The target is a maximum atomic spin moment of 0.396 μB for VAsBr (single layer), with a tolerance of 0.004 μB. The setting varied is biaxial strain in its plane, and each point is calculated with PBEsol in GPAW. Runs are restricted to 0, +1, +2 and +3 %, with no intermediate settings possible.

A first calculation at 0 % returns 0.481 μB. Since the first run, at the extreme setting, came out too high, the search can only move in one direction. +2 % comes next and gives 0.420 μB.

A linear estimate from the last two points gives about +2.8 %. The closest setting available, +3 %, gives 0.397 μB. This meets the target within the tolerance, which ends the search.

The table gives every run in the order of execution.

<table>
<tr><th>strain (%)</th><th>max. spin moment of an atom (μB)</th></tr>
<tr><td>0</td><td>0.481</td></tr>
<tr><td>2</td><td>0.420</td></tr>
<tr><td>3</td><td>0.397</td></tr>
</table>